At what share of Sc replaced by Ga does the lattice parameter b of Sc2GeO5 (C2/c) come to 10.2557 Å, within 0.0030 Å? Calculations with r2SCAN in the unnamed plane-wave code will settle this. It is worth stating the constraint explicitly: the only settings available for runs are 0, 33.3, 41.7, 91.7 and 100 %.

The first run, at 91.7 %, gives 9.9959 Å.

The value is below the target. With a single point the direction is not yet known, so a second run follows at 33.3 %. It gives 10.2568 Å. With this the target of 10.2557 Å is reached within the tolerance, and the search ends after two runs.